The question was which of these 14 films with (110) faces has an ionisation energy of 5.73 eV, give or take 0.07 eV. I ran the candidates one by one with r2SCAN in VASP 6.6.1. Below is what earlier calculations give for the band gap of each candidate.

| candidate | crystal structure | film | band gap (eV) |
|---|---|---|---|
| BP(110) | zinc blende | 6.4 Å | 0.88 |
| CdGeAs2(110) | I-42d | 12.6 Å | 0.85 |
| Ba2MgSO6(110) | Fm-3m | 8.2 Å | 1.63 |
| AlCuS2(110) | I-42d | 3.7 Å | 3.08 |
| ScNiSb(110) | half-Heusler | 12.8 Å | 0.20 |
| KCl(110) | rock salt | 6.6 Å | 4.91 |
| BSi2As(110) | I-42d | 3.6 Å | 0.39 |
| TiCoSb(110) | half-Heusler | 8.3 Å | 0.34 |
| AlSb(110) | – | 9 Å, Sb at the surface | 1.03 |
| CdSe(110) | zinc blende | 6.6 Å | 1.87 |
| CdO(110) | zinc blende | 10.8 Å | 0.66 |
| MgSe(110) | zinc blende | 4.2 Å | 3.71 |
| HgTe(110) | zinc blende | 6.9 Å | 0.98 |
| Ag4WO4(110) | I4/mmm | 9.9 Å | 1.14 |

The choice follows a trend seen for films with (110) faces: where the band gap is larger, the ionisation energy is mostly higher too.

The first run was for Ag4WO4(110). It gave an ionisation energy of 4.91 eV.

That falls short. A crystal with a larger band gap should help, so I ran AlCuS2(110), whose band gap is 3.08 eV. It gave 6.06 eV.

The result was above the target. So I went to a smaller band gap and chose CdSe(110) (1.87 eV). That gave 5.88 eV.

That is too high, so I picked a crystal with a smaller band gap: Ba2MgSO6(110), at 1.63 eV. It gave 5.17 eV.

The search came up empty after four runs. For a target of 5.73 eV, the results and the search rule say the band gap should lie between 1.63 eV and 1.87 eV. No untried candidate does. CdSe(110) was the closest, at 5.88 eV.